## Finding the biaxial strain in the (0001) plane that gives La4Y2O9 (R3) a target mean nearest-neighbour distance

For La4Y2O9 (R3), the mean nearest-neighbour distance should come to 2.350 Å, within 0.001 Å. Calculations with MACE-MPA-0 in MACE 0.3.16 determine the biaxial strain in the (0001) plane needed. Calculations are available only at the following settings: -1, -0.5, 0, +0.5 and +1 %.

Starting at 0 %, the run gives 2.360 Å. So far the result is too high. It is known that stretching a crystal usually moves its atoms apart. The search therefore continues with −0.5 % and obtains 2.355 Å.

Drawing a straight line through the last two results puts the target near −1.00 %. At the nearest setting, −1 %, the result is 2.350 Å. Here the result meets the tolerance, and the search ends.